## Selection by change in volume per atom among point defects in crystals that contain selenium

Target: a change in volume per atom of 1.4 % within 0.2 %, among 9 point defects in crystals that contain selenium. Each candidate is calculated in turn with PBE in VASP 6.6.1.

For each candidate, the distance to the site's neighbours from earlier calculations is as follows.

```
candidate	crystal structure	defect	mean distance to neighbours (Å)
BaHgGeSe4	Ama2	Si-doped, cell of 28 atoms	2.31
Cd3Se2S	P-3m1	Al-doped, cell of 24 atoms	2.68
Cd3HgSe2S2	Pm	Al-doped, cell of 32 atoms	2.36
MgHgSe2	R3m	12.5% As	2.60
ZrSe	NiAs type	Pb-doped, cell of 36 atoms	2.96
ZnCdSeS	P3m1	N-doped, −1% biaxial strain in the (0001) plane, cell of 36 atoms	2.14
Mg4Se3S	Pm-3m	Sb-doped, cell of 32 atoms	2.91
Zn2CdSeS2	Imm2	Cl-doped, cell of 30 atoms	2.69
Cd3TeSeS	P3m1	16.7% I	3.11
```

For point defects in crystals that contain selenium, earlier results link a larger distance to the site's neighbours mostly to a larger change in volume per atom. The search uses this to choose candidates. Starting with Cd3TeSeS with 16.7% I gives 3.2 %. Too high, hence a smaller distance to the site's neighbours. Cl-doped Zn2CdSeS2, at 2.69 Å, gives 1.3 %. This crystal meets the target 1.4 % within the tolerance and ends the search after two runs.